### Matching a target surface energy within films that contain copper

This search goes through 13 films that contain copper to find one with a surface energy of 1.40 J/m², within 0.05 J/m². The surface energy is calculated for one candidate at a time, using EAM in LAMMPS 22 Jul 2025. The table below lists the mean nearest-neighbour distance for each candidate, as found in earlier calculations.

| candidate | crystal structure | film | mean nearest-neighbour distance (Å) |
|---|---|---|---|
| NiCu2(110) | C2/m | 4.9 Å | 2.4662 |
| Cu4Au(10-11) | R-3m | 6.9 Å | 2.5083 |
| Fe2NiCu(110) | P4/mmm | 5.4 Å | 2.5002 |
| Cu3Au2(001) | C2/m | 5.6 Å | 2.5299 |
| Cu3Pt2(10-11) | R-3m | 4.6 Å | 2.4831 |
| NiCu3(010) | C2/m | 3.8 Å | 2.4981 |
| NiCu(110) | P4/mmm | 7.0 Å | 2.4981 |
| Al4Cu(110) | I4/mmm | 8.0 Å | 2.6169 |
| Co2Ni3Cu2(11-20) | R3m | 5.0 Å | 2.4659 |
| Cu9Au2Pt(0001) | P-3m1 | 12.8 Å | 2.5819 |
| AlCu4(10-11) | R-3m | 6.8 Å | 2.5034 |
| Co3Cu(111) | Cu3Au type | 4.1 Å | 2.4729 |
| Ni2Cu3(001) | C2/m | 7.9 Å | 2.4857 |

Among films that contain copper, a larger mean nearest-neighbour distance has mostly gone together with a lower surface energy in earlier results, which helps guide the choice here.

The first candidate is NiCu2(110), and its surface energy comes out as 2.60 J/m². Too high, so the next candidate should have a larger mean nearest-neighbour distance. We take Cu9Au2Pt(0001) (2.5819 Å) and get 1.33 J/m². That is too low. The next candidate, Cu4Au(10-11), has a smaller mean nearest-neighbour distance (2.5083 Å) and gives 1.43 J/m². This is close enough to the target of 1.40 J/m², so the search ends with this crystal after three runs.